**Finding the biaxial strain in the (010) plane that gives CoNiSi2 (P2_1) the desired density**

At which biaxial strain in the (010) plane does the density of CoNiSi2 (P2_1) come to 6.412 g/cm³, within 0.010 g/cm³? The question was answered with PBEsol calculations carried out in VASP. Runs are available at 0, +1.2, +2.4 and +3.6 % and at no other settings, which means the setting in question can only be one of these.

The initial run is made at +2.4 % and gives 6.507 g/cm³.

It is known that stretching a crystal usually lowers its density. With the current value too high, this pointed the search toward +3.6 %, and the run there gave 6.413 g/cm³. This satisfies the tolerance, and the search is complete.